Finding the strain along [001] under uniaxial stress that gives Si4Ge5Sn (I-4) a chosen minimum direct gap

The aim is a minimum direct gap of 1.393 eV for Si4Ge5Sn (I-4), within 0.008 eV, and the setting to vary is the strain along [001] under uniaxial stress. Each run is an r2SCAN calculation in GPAW. For this question I work with the settings -1, -0.5, 0, +0.5 and +1 % only, because those are the ones at which a run can be done.

I begin at 0 %, which gives 1.471 eV. The result lies above the target, and a second run is needed to find the direction. At +0.5 % it comes out at 1.429 eV. Drawing a straight line through the last two results, I expect the target near +0.93 %. I take the closest available setting, +1 %, and get 1.388 eV. This is close enough to the target of 1.393 eV, and the search ends after three runs.